The share of Li replaced by K at which LiBr (rock salt) reaches a given lattice parameter a

This part of the data set asks at which share of Li replaced by K the lattice parameter a of LiBr (rock salt) reaches 6.09 Å, within 0.06 Å. The answer comes from calculations with PBEsol in Quantum ESPRESSO 7.5. The settings covered by the runs are 0, 25, 50, 75 and 100 %. No other settings can be checked with this data.

Starting at 0 %, the calculation gives 5.41 Å. The first run used a setting at one end of the available range, and its value came out too low. Only settings on one side of it remain, so the next run uses 25 %. It gives 5.84 Å.

A linear estimate from the last two runs gives about 40 %. The next run is therefore at 50 %, the nearest available setting, and the result is 6.13 Å. Since this falls within the tolerance, the search is complete.